Calculations with PBE, run in VASP, can tell us at which strain along [110] under uniaxial stress the mean nearest-neighbour distance of RuSi (CsCl type) comes to 2.495 Å, within a tolerance of 0.002 Å. It helps to keep in mind that the calculations cover just -3, -2, -1 and 0 %, and nothing beyond these settings.

A first calculation at 0 % yields 2.543 Å. With the current result too high, physics offers a clear hint: stretching a crystal usually moves its atoms apart. Following that hint, the search moves to -2 %, which gives 2.511 Å.

Following a straight line through the latest two runs leads to roughly -3.0 %. At -3 %, the closest setting, the value is 2.496 Å. With this, the target of 2.495 Å is met within the tolerance, and no further runs are needed.